# Screening films that contain silver for a target ionisation energy

Question: which of 8 films that contain silver reaches an ionisation energy of 5.83 eV, to within 0.02 eV? Candidates are run one after another with LDA in CP2K. Here is the mean nearest-neighbour distance for each candidate, taken from earlier calculations.

\begin{tabular}{lrrr}
\hline
candidate & crystal structure & film & mean nearest-neighbour distance (Å) \\
\hline
InAgSe2(110) & I-42d & 6.4 Å & 2.5428 \\
AlAgSe2(110) & I-42d & 8.4 Å & 2.3974 \\
Cu6Ag2SO3(0001) & – & 12 Å, S at the surface & 1.9090 \\
Cu6Ag2SeO3(0001) & – & 12 Å, Se at the surface & 1.9214 \\
Cu3AgO2(0001) & – & 12 Å, O at the surface & 1.8680 \\
Ag2O(111) & Pn-3m & 5.4 Å & 2.0361 \\
GaAgSe2(110) & I-42d & 8.4 Å & 2.4114 \\
AgBr(11-20) & wurtzite & 17.4 Å & 2.6015 \\
\hline
\end{tabular}

Since earlier results for films that contain silver show a larger mean nearest-neighbour distance mostly going with a higher ionisation energy, the search follows that pattern when choosing candidates.

First up is Cu6Ag2SO3(0001). Its ionisation energy comes out at 5.38 eV. That is too low, so next comes a crystal with a larger mean nearest-neighbour distance: AlAgSe2(110), at 2.3974 Å. It gives 5.82 eV. That fits, so the search stops with this crystal.